The search covers 16 crystals that contain sulfur. The target is an effective electron mass of 0.905 mₑ with a tolerance of 0.030 mₑ, and each candidate is calculated singly with rVV10 in VASP 6.6.1. The band gap of every candidate is known from earlier calculations. The following table collects these values.

| candidate | band gap (eV) |
|---|---|
| Pb2SO (Pmc2_1) | 0.78 |
| WS2 (P6_3/mmc) | 0.95 |
| H27C17S (P-1) | 2.55 |
| Sn2SeS (Pmn2_1) | 0.68 |
| WMoSe2S2 (P-6m2) | 0.78 |
| Cu2C2SN2O (Pm) | 1.85 |
| V2Pd3S8 (P-3m1) | 0.81 |
| Zn2HgS3 (P1) | 0.72 |
| SnPbSeS (Pmc2_1) | 0.56 |
| RbYS2 (R-3m) | 2.23 |
| Au2C2SN2O (Pm) | 1.56 |
| Ge2SnPbSe3S (Cm) | 0.73 |
| In2SiS3 (P-1) | 1.43 |
| Ge6Sn2TeSe6S (Cm) | 0.69 |
| GeSnS4 (P-3m1) | 0.42 |
| W2Te3S (Cm) | 0.64 |

The choice among candidates rests on a trend seen earlier for crystals that contain sulfur. There, a larger effective electron mass mostly accompanies a larger band gap.

The search starts with WMoSe2S2, which gives 0.453 mₑ. The value falls short of the target, so the search moves to a larger band gap. The next candidate, WS2, has 0.95 eV. It yields 0.562 mₑ. A straight line through the last two results puts the target at a band gap of about 1.48 eV. Of the remaining candidates, In2SiS3 comes nearest, with 1.43 eV. It gives 0.422 mₑ. With In2SiS3, the value moved away from the target instead of toward it. The band gap does not account for everything. The search is continued. Since the result is too low, a candidate with a larger band gap is chosen. Cu2C2SN2O has a band gap of 1.85 eV and gives 0.925 mₑ. This crystal meets the target of 0.905 mₑ within the tolerance. Four runs were needed in total.